**Tuning the mean nearest-neighbour distance of C (P6_3/mmc) through the strain along [11-20] under uniaxial stress**

For C (P6_3/mmc), the mean nearest-neighbour distance is to be brought to 1.377 Å, within 0.002 Å, by varying the strain along [11-20] under uniaxial stress. Calculations with LDA in VASP supply the values. Only the settings -4.5, -3, -1.5 and 0 % can be computed.

Starting at -1.5 %, the calculation returns 1.401 Å. The value so far is too high. Since stretching a crystal usually moves its atoms apart, the next setting is -3 %. It gives 1.389 Å. The last two runs, joined by a straight line, meet the target near -4.5 %. Of the available settings, -4.5 % is closest. It gives 1.378 Å. The search ends here, after three runs. The result is within the tolerance.

For reference, the runs are tabulated below in the sequence in which they were carried out.

\begin{tabular}{lr}
\hline
strain (\%) & mean nearest-neighbour distance (Å) \\
\hline
-1.5 & 1.401 \\
-3 & 1.389 \\
-4.5 & 1.378 \\
\hline
\end{tabular}